This section describes how I searched 10 crystals of space group P2 for a band gap of 2.054 eV (within 0.200 eV), computing the band gap for each candidate in turn with PBE in GPAW. From earlier calculations, I have the following values of formation energy for the candidates.

| candidate | formation energy (eV/atom) |
|---|---|
| LaLuTa2O8 | −3.185 |
| Ti2TaSi4Ge2 | −0.466 |
| HfTa2NiO8 | −2.607 |
| ZrHfGe2O8 | −2.434 |
| Zr2TiSi3O12 | −2.927 |
| ZrWGe4 | −0.224 |
| Y2Sc2AlIn3N8 | −0.822 |
| SiSnCO6 | −1.554 |
| GeBiSbTe4 | −0.058 |
| HfSiSnO6 | −2.385 |

For crystals of space group P2, earlier calculations show that the band gap mostly falls as the formation energy rises: a higher formation energy usually comes with a smaller band gap. This guided my choice.

Starting with ZrHfGe2O8, I obtain 3.338 eV. Since the result exceeds the target, the next candidate has a higher formation energy. I took SiSnCO6 (−1.554 eV/atom) and obtained 2.523 eV. A straight line through the last two results puts the target at a formation energy of about −1.048 eV/atom. Of the remaining candidates, Y2Sc2AlIn3N8 comes nearest (−0.822 eV/atom), and it gives 1.121 eV. Based on the results so far and the rule that guided the search, the crystal I was looking for should have a formation energy between −1.554 eV/atom and −0.822 eV/atom. None of the candidates I had not yet tried falls in that range, so I ended the search after three runs. The closest result was that of SiSnCO6, with 2.523 eV.